Determination of the biaxial strain in the (0001) plane that yields a prescribed volume per atom in Ba4HfO6 (R-3c)

The biaxial strain in the (0001) plane at which the volume per atom of Ba4HfO6 (R-3c) reaches 18.74 Å³, within 0.03 Å³, is sought here by calculations with PBE in Quantum ESPRESSO 7.5. The settings considered here are restricted to -0.5, 0, +0.5 and +1 %.

The first run, at +1 %, yields 18.82 Å³.

It is known that stretching a crystal usually gives it more volume. With the current value too high, the calculation was therefore repeated at +0.5 %, which yielded 18.68 Å³. No setting was found that meets the target. The results for +0.5 % and +1 %, which are adjacent, enclose 18.74 Å³, yet both lie outside the tolerance. The nearest value, 18.68 Å³, is obtained with +0.5 %, and a straight line between the two results reaches the target at roughly +0.71 %.